## Identifying crystals of space group P-62m with a target volume per atom

From a pool of 11 crystals of space group P-62m, one candidate at a time is calculated with PBE in VASP, with the goal of finding a volume per atom of 11.2 Å³ to within 0.6 Å³.

The candidates and their known values of the mean atomic mass are given in the following table.

| candidate | mean atomic mass (u) |
|---|---|
| MoH5 | 16.8 |
| Be4Se3 | 39.0 |
| BeSe5 | 67.3 |
| Mg5O | 22.9 |
| Sb5Se | 114.6 |
| LiTa2O5 | 56.1 |
| Cd4O3 | 71.1 |
| Sn5As3 | 102.3 |
| Sc2As3Se3 | 68.9 |
| Bi3S5 | 98.4 |
| Ru5Mo | 100.2 |

In the case of crystals of space group P-62m, earlier work shows that a higher mean atomic mass is largely associated with a larger volume per atom, and the search is steered accordingly.

The first candidate, Sb5Se, gives a volume per atom of 26.6 Å³. With the value too high, a lower mean atomic mass is sought, and Be4Se3 (39.0 u) is selected. It returns 22.4 Å³. Since the result lies above the target, the next candidate should have a lower mean atomic mass. The choice is MoH5 (16.8 u), giving 5.3 Å³. A straight line through the last two results places the target at a mean atomic mass of about 24.5 u. Of the remaining candidates, Mg5O (22.9 u) comes closest and gives 21.3 Å³. The search concludes without identifying a suitable crystal. The data gathered so far, together with the search criterion, place the required mean atomic mass in the range 16.8 u to 22.9 u, yet no candidate still awaiting calculation lies in this range. The nearest value, 5.3 Å³, belongs to MoH5.